At which pressure does PbSe (rock salt) reach a linear thermal expansion coefficient at 300 K of 12.1 ×10⁻⁶/K, within 0.3 ×10⁻⁶/K? Runs with PET-OMAD-S in UPET answer this. We can compute at 0, 2, 4, 6 and 8 GPa, and at no setting in between.

The first calculation, at 0 GPa, returns 21.8 ×10⁻⁶/K. Too high on the first run, which already used an extreme setting. The search can only continue on the opposite side. 2 GPa gives 18.3 ×10⁻⁶/K. Drawing a line through the last two results gives about 5.5 GPa. At 6 GPa the result is 12.2 ×10⁻⁶/K. Close enough to the target of 12.1 ×10⁻⁶/K. Search finished.